This section searches 8 crystals of space group P-1 for one with a band gap of 1.91 eV, within 0.05 eV, calculating one candidate at a time with LDA in VASP. With rVV10, the crystal structures had been relaxed prior to the calculations reported here. Known values of mean atomic mass for all candidates:

```
candidate     mean atomic mass (u)
H12C20S                       8.62
PdPtSe4O10                   48.59
H11C23S2O2F5                 11.13
In2SiS3                      58.98
H9C11O                        7.49
PdPtTe4O10                   60.74
V2O5                         25.98
PdPtS4O10                    36.86
```

In earlier results for crystals of space group P-1, those with a higher mean atomic mass were mostly the ones with a smaller band gap. This is used to pick the next candidate.

A first calculation, for H12C20S, yields a band gap of 0.79 eV.

This is too low, so a crystal with a lower mean atomic mass comes next: H9C11O, whose mean atomic mass is 7.49 u. It gives 1.89 eV.

This is the crystal that was looked for, and the search ends here.